Finding the biaxial strain in the (001) plane that gives Sc5GaN6 (Amm2) a chosen volume per atom

The aim is to find the biaxial strain in the (001) plane at which the volume per atom of Sc5GaN6 (Amm2) reaches 13.032 Å³, within 0.010 Å³. Calculations with r2SCAN in VASP answer this. The search is restricted to -1.5, -1, -0.5 and 0 %, since runs are possible at these settings alone.

A first calculation is made at 0 %. It yields 13.091 Å³.

The last result was too high. The correction follows from the fact that stretching a crystal usually gives it more volume. The next run was made at −0.5 %. This gave 13.026 Å³.

This result lies within the tolerance, so the search ends here.

Between the runs, the value 13.032 Å³ is crossed at about −0.454 %, according to interpolation.